Search among 10 crystals of space group C2/m for a transverse speed of sound of 4.231 km/s, tolerance 0.100 km/s. Method: r2SCAN in VASP 6.6.1, one candidate per run.

Earlier runs already give the mean nearest-neighbour distance for all candidates. See the table.

| candidate | mean nearest-neighbour distance (Å) |
|---|---|
| Ta4NbMo | 2.7847 |
| Nb2O5 | 1.8566 |
| V2Cd2O7 | 1.8080 |
| Pb2SeS | 3.0181 |
| SiO2 | 1.7689 |
| SiGe2 | 2.3857 |
| Sc2C3N6 | 1.3977 |
| TiO2 | 1.8563 |
| NbCuO3 | 1.8424 |
| Sc3GaN4 | 2.1735 |

Guide for the choice: among crystals of space group C2/m, a larger mean nearest-neighbour distance has mostly come with a lower transverse speed of sound in earlier results.

Nb2O5 is calculated first and gives 2.605 km/s. Below target. Next candidate: Sc2C3N6, whose mean nearest-neighbour distance is smaller at 1.3977 Å. Result: 4.492 km/s. Above target. Next candidate: SiO2, whose mean nearest-neighbour distance is larger at 1.7689 Å. Result: 6.356 km/s. SiO2 breaks the rule of thumb. Its result is further from the target, so the mean nearest-neighbour distance alone is not enough. The search continues. As the value is too high, I went on to TiO2, whose mean nearest-neighbour distance of 1.8563 Å is larger. The calculation gives 4.287 km/s. This is the crystal that was looked for. The search ends after four runs.